Among 11 crystals of space group Imm2, one is sought whose mean nearest-neighbour distance is 2.6361 Å within 0.0200 Å. Calculations with vdW-DF-C09 in SIESTA 5.4.2 are run on one candidate after another.

The mean atomic mass of every candidate is already known and listed below.

| candidate | mean atomic mass (u) |
|---|---|
| Mg2Zn2CdO5 | 37.18 |
| Ta2AsP | 116.95 |
| TiAl8Co4NiPt2 | 59.27 |
| Sr2IrS2O2 | 66.23 |
| ZrHfNbN3 | 67.44 |
| GeSn3C2 | 75.46 |
| Ir3Ru | 169.43 |
| AlGa2Sb3 | 88.62 |
| AlGa2P3 | 43.23 |
| HfNbMoN3 | 68.23 |
| IrRu3 | 123.86 |

In earlier results for crystals of space group Imm2, the mean nearest-neighbour distance was mostly larger where the mean atomic mass was higher. This helps decide which candidate to try.

1. We start with GeSn3C2 and get 2.2860 Å.
2. That is below the target. A crystal with a higher mean atomic mass should help, so IrRu3 (123.86 u) is next, giving 2.6483 Å.

This is the crystal we were looking for, so the search stops here.